Finding a crystal with the wanted effective hole mass among crystals that contain aluminium

The aim is to find, among 10 crystals that contain aluminium, one whose effective hole mass is 0.143 mₑ to within 0.020 mₑ. Each candidate is calculated in turn with LDA, using CP2K. The crystal structures used here had been relaxed beforehand with PBEsol.

Below is the band gap of each candidate, as found in earlier calculations.

```
candidate    structure  band gap (eV)
ScAlGa2O6           P1            3.0
AlGa5As3P3          Cm            0.9
Sc2Al2GaSb5         Cc            0.7
Al2B2Sb2AsP        R3m            0.7
GaAlSb2         Pmc2_1            0.4
Al2GaB2P5          R3m            0.6
Sc3AlN4          P-6m2            0.9
Al5As4P            I-4            1.5
AlN           wurtzite            4.3
Al4InAs2P3        Imm2            1.3
```

Earlier results for crystals that contain aluminium show that those with a larger band gap mostly have a larger effective hole mass, which helps choose where to look next.

The search begins with Al4InAs2P3. Its effective hole mass is 0.278 mₑ. Being too high, this points towards a smaller band gap. The candidate AlGa5As3P3, with a band gap of 0.9 eV, gives 0.154 mₑ. So this is the one, and no further candidates need checking.